Share of N replaced by C required for a target lattice parameter c in TaNbN2 (Pmm2)

The question was at which share of N replaced by C the lattice parameter c of TaNbN2 (Pmm2) reached 5.099 Å, within 0.007 Å. It was answered with PET-OMAD-S calculations in UPET. Runs were available for 0, 25, 50, 75 and 100 %, and only for these.

At 0 %, the starting point, the result was 5.079 Å. Next came 50 %, which gave 5.151 Å. It was chosen because the first run, made at an extreme setting, had given a value that was too low, leaving settings on one side only. From the last two runs, a linear estimate placed the target near 14 %. Since 25 % was the closest available setting, it was used, giving 5.112 Å. Neither 0 % nor 25 % gave a result within the tolerance, although the target of 5.099 Å lay between their results and no available setting lay between them. The closest result was 5.112 Å, for 25 %. A straight line between the two results reached the target at about 15 %.